At which share of Co replaced by Ir does the transverse speed of sound of CoSn (P6/mmm) reach 2.77 km/s, within 0.02 km/s? PBEsol calculations in the unnamed plane-wave code answer this. Calculations are available only at the following settings: 0, 33.3, 66.7 and 100 %.

At 0 %, the first run yields 2.99 km/s.

Because the first setting lay at the limit of the range and the value came out too high, only one side is left to search. The run at 66.7 % gives 2.63 km/s.

By a linear estimate, the target lies at about 41 %. The next run uses the nearest available setting, 33.3 %, and gives 2.76 km/s.

This is within the tolerance, which ends the search after three runs.